I want the volume per atom of BiPF10 (P-1) to come to 15.42 Å³, within 0.04 Å³, and I search for the biaxial strain in the (010) plane that achieves this with PBE+D3(BJ) calculations in Quantum ESPRESSO 7.5. Keep in mind that the calculations cover just 0, +1, +2 and +3 %. Values in between were not computed.

I begin with 0 %, which yields 15.12 Å³. With the value too low, I look at what we know: stretching a crystal usually gives it more volume. This points me to +2 %, and that run gives 15.54 Å³.

According to a linear estimate from the last two runs, about +1.4 % should hit the target. The nearest available choice is +1 %. It yields 15.32 Å³. No setting reaches the target within the tolerance. The neighbouring settings +1 % and +2 % give results on either side of 15.42 Å³, but neither is close enough. The closest is +1 %, with 15.32 Å³. A straight line between the two results reaches 15.42 Å³ at about +1.5 %.